Search over pressure for a target mean nearest-neighbour distance in CaRh2 (cubic Laves)

The aim is to find the pressure that brings the mean nearest-neighbour distance of CaRh2 (cubic Laves) to 2.756 Å, within 0.003 Å. We answer this with PBEsol in VASP. The available settings are limited to 0, 2.5, 5, 7.5 and 10 GPa.

The search begins at 2.5 GPa, which gives 2.768 Å.
The current value is too high. Since pressure usually brings the atoms closer together, the next run uses 5 GPa and gives 2.754 Å.
This satisfies the tolerance, and the search concludes.